Target for this series: a mean nearest-neighbour distance of 2.149 Å for Na2TaNbO6 (P4/mmm), within 0.001 Å, by adjusting the shear strain between [001] and [100]. Calculations are done with PBE in SIESTA 5.4.2. No settings other than 0, +1.12, +2.25 and +3.38 % could be computed in this series.

The first run, at 0 %, gave 2.151 Å.

Because the first run was made at the extreme setting and its result was too high, the search can proceed in one direction only. The run at +2.25 % followed and gave 2.145 Å.

According to a linear estimate based on the last two runs, the target lies at about +0.7 %. The nearest possible setting is +1.12 %, and it gave 2.148 Å.

The target is thus met within the tolerance, and the search concludes.